### Biaxial strain in the (0001) plane required for a target density of Ga8As7P (P3m1)

Target: a density of 5.317 g/cm³ for Ga8As7P (P3m1), within 0.010 g/cm³, set by biaxial strain in the (0001) plane. Runs use LDA in VASP 6.6.1. The choice of setting is restricted to -2.4, -1.6, -0.8 and 0 %.

At -0.8 %, the first result is 5.381 g/cm³. So far the value is too high, and stretching a crystal usually lowers its density. This points to 0 %, which gives 5.312 g/cm³.

The target 5.317 g/cm³ is met within the tolerance, which ends the search after two runs. Interpolated between runs, 5.317 g/cm³ corresponds to about -0.058 %.